The aim was to find the strain along [100] under uniaxial stress at which LaScO3 (Pnma) attained a band gap of 3.88 eV within 0.01 eV. Calculations were performed with AM05 in Quantum ESPRESSO 7.5. Structural relaxation had been performed beforehand with PBEsol. Only the settings 0, +1.5, +3 and +4.5 % were available for the calculations.

At 0 %, the initial run resulted in 4.03 eV.
With the first result too high at an end of the available range, all remaining candidates lay on a single side. +3 % was tried next and gave 3.94 eV.
Drawing a straight line through the last two points gave an estimate of about +5.0 %. The nearest available setting was +4.5 %, which gave 3.88 eV.
The run at +4.5 % gave 3.88 eV, which met the target of 3.88 eV, after three runs in total.